**Search over strain along [001] under uniaxial stress for a target uniaxial stress of TeO2 (P4_12_12)**

Which strain along [001] under uniaxial stress gives TeO2 (P4_12_12) a uniaxial stress of -0.96 GPa, to within 0.20 GPa? This is determined by calculations with TM in VASP 6.6.1. Runs are possible at -2, -1, +1 and +2 % only.

At +2 %, the result is 1.78 GPa. The search moves to -1 %, because the value is too high and more stretching needs more tensile stress. At -1 % the result is -1.09 GPa.

This is within the tolerance, and the search ends after two runs. An interpolation between the runs gives about -0.86 % for exactly -0.96 GPa.